For Ni2Pt2Si3Ge (Pm), we look for the biaxial strain in the (100) plane that brings the density to 9.86 g/cm³, within 0.02 g/cm³. Each setting is calculated with PBE, using VASP. The calculations are limited to -1.6, -0.8, 0, +0.8 and +1.6 %, and no other settings are possible.

Starting at 0 %, the value comes out as 9.70 g/cm³. Current value: too low. Because stretching a crystal usually lowers its density, the search moves toward −1.6 %. Result: 9.87 g/cm³. The result falls within the tolerance. No further runs are needed.